### Matching a wanted bulk modulus within crystals of four elements

Among 14 crystals of four elements, one with a bulk modulus of 75.59 GPa, within 6.00 GPa, is sought. Calculations use SevenNet-0 in SevenNet 0.13.0, for one candidate at a time.

Earlier calculations provide the volume per atom for each candidate, as listed in the table.

| candidate | volume per atom (Å³) |
|---|---|
| Al2Ga5Sb4As3 (R3m) | 27.26 |
| HfTiCO (R3m) | 11.24 |
| Ba3Zr2TaO9 (P4/mmm) | 15.00 |
| KBaI2Br (P4/mmm) | 55.14 |
| Na2MnZnSb2 (P-4m2) | 25.08 |
| KGeI2Br (P4/mmm) | 38.73 |
| CoNiMoSi6 (P3m1) | 13.88 |
| FeCoAuPd (Pmmm) | 14.24 |
| KTiTlF6 (P3m1) | 16.69 |
| LaAl2BiO6 (P4/mmm) | 10.94 |
| BaSrPb2O6 (P4/mmm) | 16.16 |
| Al2Ga3InP6 (P3m1) | 21.70 |
| AlGaCu2O4 (Pc) | 11.90 |
| Ni3Ag2PdSn2 (Pm) | 15.58 |

In earlier results for crystals of four elements, the volume per atom and the bulk modulus mostly move in opposite directions. A larger volume per atom thus points to a lower bulk modulus. This guides the choice.

For LaAl2BiO6, the first candidate, the bulk modulus is 197.57 GPa. Too high. The next candidate should have a larger volume per atom. KGeI2Br, at 38.73 Å³, gives 18.52 GPa. From the last two results, a linear estimate gives a volume per atom of about 29.87 Å³. Among the remaining crystals, Al2Ga5Sb4As3 is nearest, at 27.26 Å³. The calculation gives 46.90 GPa. A linear estimate from the last two results points to a volume per atom near 15.66 Å³. The closest remaining candidate is Ni3Ag2PdSn2 (15.58 Å³). Its result is 121.31 GPa. The last two results suggest, on a straight line, a volume per atom of about 22.76 Å³. So Al2Ga3InP6 comes next, with 21.70 Å³. It gives 72.09 GPa. The crystal matches the target within the tolerance. The search ends.